This entry documents a search for the biaxial strain in the (001) plane at which MnFe3Ni12 (P4/mmm) attains a mean nearest-neighbour distance of 2.470 Å (tolerance 0.002 Å), using MEAM in LAMMPS 22 Jul 2025. Results exist for the settings -1.6, -0.8, 0, +0.8 and +1.6 % only. Intermediate settings were not computed.

The search begins at 0 %, where the result is 2.509 Å. As stretching a crystal usually moves its atoms apart, and the value obtained so far was too high, the search continued with -0.8 %. The result was 2.491 Å. From the last two points, a linear estimate puts the target at roughly -1.73 %. The nearest setting is -1.6 %, where the result is 2.471 Å. As the result falls within the tolerance, the search is complete.

A complete list of the runs described above follows, arranged in the order of execution.

| strain (%) | mean nearest-neighbour distance (Å) |
|---|---|
| 0 | 2.509 |
| -0.8 | 2.491 |
| -1.6 | 2.471 |